The question was which of 11 crystals that contain indium had a minimum direct gap of 0.94 eV, within 0.08 eV. The minimum direct gap was calculated with PBE in Quantum ESPRESSO, one candidate at a time. The atomic positions and cells had been relaxed with PBEsol before the present calculations were made. The values of the mean atomic mass, known in advance for each candidate, are collected below.

```
candidate           mean atomic mass (u)
ScInO3 (P6_3/mmc)                   41.6
Y2Sc2InN5 (R-3m)                    45.3
GaInN2 (R3m)                        53.1
In2O3 (Pbcn)                        55.5
La2GaInO6 (R3)                      55.8
YSc2In2N5 (R-3m)                    47.8
AlIn2SbP2 (Imm2)                    73.4
Al2GaInSe6 (R3)                     71.2
In2CdO4 (spinel)                    58.0
Cs2InAgCl6 (Fm-3m)                  70.1
AlInP2 (R3m)                        50.9
```

Among crystals that contain indium, a higher mean atomic mass had mostly gone with a smaller minimum direct gap in earlier results. The choice of candidates followed this trend. Starting with AlInP2, the calculation gave 1.60 eV. As the value was above the target, In2CdO4 was calculated next, having a higher mean atomic mass, 58.0 u. It gave 1.14 eV. The value lay above the target. The next candidate therefore had a higher mean atomic mass: Al2GaInSe6, with 71.2 u, which gave 0.38 eV. The result fell short of the target, and a candidate with a lower mean atomic mass was chosen, Cs2InAgCl6 at 70.1 u. This gave 0.90 eV. It was thus the crystal that had been looked for, with a result matching the target of 0.94 eV.